## The pressure that gives Fe2SeS (P-6m2) a chosen volume per atom

At which pressure does the volume per atom of Fe2SeS (P-6m2) reach 12.02 Å³? A deviation of 0.02 Å³ is allowed. The runs use LDA in the unnamed plane-wave code. The settings at which a calculation may be performed are restricted to 0, 2, 4 and 6 GPa.

The search begins at 0 GPa. There the value is 12.37 Å³. So far the result was too high. It is known that pressure lowers the volume per atom. That pointed to 4 GPa as the next setting. The run gave 12.13 Å³. The last two runs give a straight line. That line hits the target at roughly 5.8 GPa. So the next run is at 6 GPa. It yields 12.02 Å³. The value is close enough to the target. No further runs are needed.